Searching films with (10-10) faces for a crystal with the wanted surface energy

Which of 13 films with (10-10) faces has a surface energy of 1.15 J/m², to within 0.07 J/m²? I answer it with PET-OMat-S in UPET, one candidate after another.

The mean nearest-neighbour distance of each candidate is known from earlier calculations and appears in the table below.

| candidate | crystal structure | film | mean nearest-neighbour distance (Å) |
|---|---|---|---|
| HfN(10-10) | NiAs type | 10.8 Å | 2.2296 |
| TaNb2N3(10-10) | P-62m | 8.9 Å | 2.1335 |
| FeGe(10-10) | P6/mmm | 10.0 Å | 2.4276 |
| ZrRuAs(10-10) | P-62m | 11.4 Å | 2.5901 |
| CaGa2(10-10) | P6_3/mmc | 7.8 Å | 2.8619 |
| Zn(10-10) | hcp | 6.8 Å | 2.7113 |
| TiCrC2(10-10) | R-3m | 4.3 Å | 1.9398 |
| Zr2HfCN2(10-10) | P-3m1 | 5.6 Å | 2.1016 |
| Mg2Zn(10-10) | P-62m | 4.6 Å | 2.8106 |
| Sc2InN3(10-10) | P-3m1 | 8.5 Å | 2.1009 |
| CoPd(10-10) | R-3m | 4.6 Å | 2.4268 |
| LiZrTa(10-10) | P6_3/mmc | 4.1 Å | 2.8606 |
| WMoC2(10-10) | P-3m1 | 10.1 Å | 2.1475 |

For films with (10-10) faces, earlier results show the surface energy mostly falling as the mean nearest-neighbour distance rises. I use this to pick the next candidate.

For CoPd(10-10), the first candidate, the surface energy comes out at 1.65 J/m². Too high, so I move to a larger mean nearest-neighbour distance. ZrRuAs(10-10) has 2.5901 Å and comes out at 1.83 J/m². The value for ZrRuAs(10-10) moves away from the target, which shows that the mean nearest-neighbour distance is not the whole story. Since the result lies above the target, I pick CaGa2(10-10), whose mean nearest-neighbour distance is larger at 2.8619 Å. It gives 1.17 J/m². That is within the tolerance, so this is the crystal the search was for.